A search among crystals that contain oxygen for a given band gap: progress report

This search covers 9 crystals that contain oxygen. The aim is a band gap of 2.6 eV, with a tolerance of 0.2 eV, and the band gap is computed with PBE+D3 in Quantum ESPRESSO 7.5 for one candidate at a time. The crystal structures were relaxed beforehand with PBEsol, a different method from the one used for these values. The mean atomic mass is already known for each candidate and is listed in the table below.

```
candidate,structure,mean atomic mass (u)
In2O3,C2/m,55.53
MgGeO3,C2/c,28.99
SiO2,P6_3/mmc,20.03
LaInO3,R-3c,60.35
CO2,C2,14.67
SiGeO4,C222_1,27.45
SiGeO4,Cmmm,27.45
Li5SbO,F-43m,24.64
Si2GeSnO8,Immm,31.29
```

Earlier results for crystals that contain oxygen show that those with a higher mean atomic mass mostly have a smaller band gap. We use this to guide the choice of candidates.

The search begins with In2O3, with a band gap of 1.0 eV. This falls short of the target. A candidate with a lower mean atomic mass is needed, and Si2GeSnO8, with a mean atomic mass of 31.29 u, gives 2.5 eV. With this value inside the tolerance, the search is complete and this crystal is the answer.